For GeTe (single layer), the biaxial strain in its plane is sought at which the film height equals 3.08 Å, with a tolerance of 0.01 Å. The values are obtained from calculations with PBEsol in Quantum ESPRESSO. The set of permitted settings comprises -3, -1.5, 0, +1.5 and +3 % and nothing beyond these.

The search begins at +3 %, where the result is 2.95 Å. At the limit of the range the value obtained was lower than required. The search therefore moves inward to +1.5 %, for which the calculation gives 2.99 Å. A straight line fitted to the last two values meets the target at approximately -1.9 %. The run at -1.5 %, the setting closest to this estimate, returns 3.08 Å. This agrees with the target within the tolerance, so no further calculation is required.